Finding the biaxial strain in the (001) plane that gives CsAgO (I4/mmm) a desired minimum direct gap

At which biaxial strain in the (001) plane does the minimum direct gap of CsAgO (I4/mmm) come to 1.41 eV, within 0.01 eV? We settle this by calculations with PBE in the unnamed plane-wave code. Calculations are available only at the following settings: -2, -1, 0, +1 and +2 %.

A first calculation at 0 % yields 1.46 eV. This is too high, and from one run alone we cannot tell which way to go. A second run at −1 % gives 1.51 eV. Drawing a straight line through the two most recent results, the target lies at roughly +1.0 %. At the nearest setting, +1 %, the result is 1.41 eV. This is within the tolerance, so the search ends here after three runs.